Share of P replaced by Se required for a given lattice parameter a of Mg3P2 (Pn-3m)

The objective is a lattice parameter a of 6.0178 Å for Mg3P2 (Pn-3m), to within 0.0020 Å, by adjusting the share of P replaced by Se. Each run is a PBEsol+D3(BJ) calculation in SIESTA. Calculations are available only at the following settings: 0, 6.25, 12.5 and 25 %.

At 12.5 %, the initial run gives 5.9993 Å. Since the result falls short of the target and the direction is not yet known, a further run is made at 6.25 %, giving 5.9773 Å. The result moved away from the target, so the direction is reversed. At 25 %, the value is 6.0168 Å. This meets the tolerance, and the search is complete after three runs.